Which of the 9 point defects in crystals that contain germanium has a maximum gap near the Fermi level within 0.050 eV of 1.552 eV? I calculated the candidates in turn with PBEsol, using GPAW. The distance to the site's neighbours of each candidate is known from earlier calculations and is listed below.

| candidate | crystal structure | defect | mean distance to neighbours (Å) |
|---|---|---|---|
| Ge3N4 | Fd-3m | Sn-doped, cell of 28 atoms | 2.11 |
| Ge3SnSe8 | P-4 | Si-doped, cell of 24 atoms | 2.29 |
| Cs2GeF6 | Fm-3m | Sn-doped, cell of 36 atoms | 1.98 |
| Si2Ge3 | Cm | As-doped, cell of 30 atoms | 2.47 |
| GeS | – | Te-doped, sheet, cell of 32 atoms | 2.77 |
| Li2GePbSe4 | I-4 | Sb-doped, cell of 32 atoms | 2.78 |
| Si3Ge3N8 | Pm | 6.25% Se | 2.43 |
| GeC | P3m1 | P-doped, cell of 30 atoms | 2.27 |
| GeS2 | – | 12.5% Ga, sheet | 2.30 |

The choice of the next candidate is guided by earlier results for point defects in crystals that contain germanium, in which a larger distance to the site's neighbours mostly coincided with a smaller maximum gap near the Fermi level.

The calculation for Te-doped GeS, the first candidate, gives 1.126 eV. That is too low, so the next candidate should have a smaller distance to the site's neighbours: Si3Ge3N8 with 6.25% Se, at 2.43 Å. It gave 1.575 eV. That matches the target of 1.552 eV, so this crystal is the one looked for.